The task here is to find the volume per atom that brings the pressure of PtSe2 (fluorite) to -3 GPa, with a tolerance of 1 GPa. The answer comes from calculations with r2SCAN using the unnamed code. Calculations are available only at the following settings: 19.233, 19.847, 20.46, 21.074 and 21.688 Å³.

We start at 21.688 Å³ and obtain -6 GPa. The value so far is too low. Since a smaller volume means a higher pressure, the next setting should lie on the side this indicates, so we try 20.46 Å³. It gives 0 GPa.

Taking the last two runs and joining them with a straight line, we expect the target at roughly 21.07 Å³. The closest available setting, 21.074 Å³, gives -3 GPa. That is close enough to -3 GPa, and the search stops after three runs.